# Adjusting the number of layers to obtain a chosen minimum direct gap for SnSeS (P3m1)

At which number of layers does the minimum direct gap of SnSeS (P3m1) come to 1.117 eV, within 0.020 eV? This is determined here by calculations with LDA, carried out in VASP. Only the settings 1, 2, 3 and 5 layers were available for the runs.

The first run, at 1 layer, gives 1.320 eV. The opening run sat at one end of the available settings, and the value it produced was too high. The remaining candidates all lie on one side, so 2 layers comes next. Its result is 1.122 eV. That value is close enough to the target of 1.117 eV, and no further runs are needed.